This search looks for the share of P replaced by As at which the volume per atom of GaIn2P3 (Imm2) comes to 24.322 Å³, to within 0.100 Å³. LDA calculations, run in CP2K. The grid of settings is fixed at 0, 16.7, 50, 83.3 and 100 %, so every run has to use one of these.

First run at 83.3 % gives 25.252 Å³.

The value is above target. To find the direction, a second run at 50 % gives 24.319 Å³. This is within tolerance of the target, so the search ends.